### In8Te6SeS (Cmm2): pressure required for a given mean nearest-neighbour distance

Task: find the pressure at which In8Te6SeS (Cmm2) has a mean nearest-neighbour distance of 2.8935 Å (tolerance 0.0030 Å). Method: PBE, in VASP. The admissible settings are 0, 1, 2 and 3 GPa, and no others.

Starting at 0 GPa: 2.9315 Å. The value so far is too high. Since pressure usually brings the atoms closer together, the next setting is 2 GPa, on the side this indicates. It gives 2.9005 Å. Not yet at the target, though moving toward it. Run at 3 GPa: 2.8875 Å. No setting meets the target. The neighbouring settings 2 GPa and 3 GPa give results on either side of 2.8935 Å, but neither lies within the tolerance. The closer is 3 GPa, with 2.8875 Å. Linear interpolation between the two results reaches the target at about 2.5 GPa.